A target bulk modulus among crystals that contain arsenic

This search covers 12 crystals that contain arsenic. The target is a bulk modulus of 58.2 GPa, within 2.0 GPa. SevenNet-0 calculations in SevenNet are run for one candidate at a time.

The candidates and their mean nearest-neighbour distances, known from earlier calculations, are shown in the table below.

```
candidate    structure  mean nearest-neighbour distance (Å)
AlTlAsP           P3m1                                 2.51
Mg6BiSbAs2        Fmm2                                 2.74
LaAs         NiAs type                                 3.11
EuSnAsN           P3m1                                 2.42
GaAs         rock salt                                 2.68
Al3Ga2As2P3         Cm                                 2.40
Al5GaAs2N4        P31m                                 2.00
TaNbAsP           Pmm2                                 2.56
Al3BSbAs3         Ima2                                 2.29
Al3GaAs2P2          Pm                                 2.40
Li3AsO4         I4/mmm                                 1.92
Ga5SbAs4           R3m                                 2.50
```

Within crystals that contain arsenic, the mean nearest-neighbour distances and bulk moduli from earlier results mostly move in opposite directions. A larger mean nearest-neighbour distance thus points to a lower bulk modulus. This guides which candidate is tried next. Candidate one is Al3BSbAs3. Its calculated bulk modulus is 69.8 GPa. This is too high. A crystal with a larger mean nearest-neighbour distance is next: Al3Ga2As2P3, with 2.40 Å. It gives 78.6 GPa. Against the trend, Al3Ga2As2P3 gives a result further from the target. The search goes on, with mean nearest-neighbour distance as a guide but not a rule. To bring the value down, the next choice has a larger mean nearest-neighbour distance: TaNbAsP, at 2.56 Å, giving 168.9 GPa. For TaNbAsP, the result went the wrong way. The mean nearest-neighbour distance alone does not determine the outcome. With the result above the target, we turned to LaAs, whose mean nearest-neighbour distance of 3.11 Å is larger. It yielded 58.6 GPa. The tolerance is met by this crystal. The search took four runs in total.